## BiSbI6 (single layer): choosing the share of I replaced by Br to reach a given formation energy

The question here is at which share of I replaced by Br the formation energy of BiSbI6 (single layer) reaches -0.61 eV/atom, within 0.01 eV/atom. I answered it with PBE calculations in Quantum ESPRESSO. I could run the calculations only at the following settings: 0, 16.7, 66.7, 83.3 and 100 %.

My first calculation was made at 0 % and gave -0.58 eV/atom. At the extreme setting used first, the result came out too high. This left settings on one side only, and the following run, at 16.7 %, gave -0.61 eV/atom. This is within the tolerance, so the search ended there after two runs.